Selection of a crystal with a specified Debye temperature from crystals that contain iron

The question addressed was which of 10 crystals that contain iron attains a Debye temperature of 515 K, within 7 K. The Debye temperature was calculated successively for single candidates, using MACE-MPA-0 with MACE. For each candidate, the mean nearest-neighbour distance was determined in earlier calculations. These values are listed in the following table.

| candidate | mean nearest-neighbour distance (Å) |
|---|---|
| Sr2FeRuO6 (Fm-3m) | 2.14 |
| MnFe2Ni5 (C222) | 2.49 |
| FeCoNi6 (P4/mmm) | 2.50 |
| Fe3CoNi4Pd4 (Pmm2) | 2.60 |
| FeCoB2 (Amm2) | 1.97 |
| MnFeNi5Pd (Immm) | 2.57 |
| MnFe3NiPt3 (P2/m) | 2.60 |
| Sc2FeBiO6 (R3) | 2.08 |
| MnAlFeNi (F-43m) | 2.49 |
| Li6FeCl8 (Fm-3m) | 2.54 |

In earlier results for crystals that contain iron, candidates with a larger mean nearest-neighbour distance mostly showed a lower Debye temperature. The search is directed accordingly.

A first calculation for MnFe2Ni5 gave 481 K. The value falls short of the target. Accordingly, Sr2FeRuO6, whose mean nearest-neighbour distance is smaller at 2.14 Å, was calculated next and yielded 511 K. Sr2FeRuO6 gives 511 K and thereby meets the target. The search was ended after two runs.